So for HfSn2Se5S (single layer), we're looking for the strain along a shortest lattice vector under uniaxial stress where the band gap comes out at 0.292 eV, within 0.009 eV. The runs are PBE, done in GPAW. We can't pick any setting we like. We can run at -0.5, 0, +0.5 and +1 %, and only there.

First run: −0.5 %. Result: 0.271 eV. Too low at the extreme setting. So we can drop that end and look only the other way. 0 % is next. The result is 0.315 eV. Between −0.5 % and 0 % there is nothing else to try. The target 0.292 eV lies between them, yet both results miss the tolerance. We report −0.5 %, with 0.271 eV, as the closest. A straight line between the two suggests −0.26 %.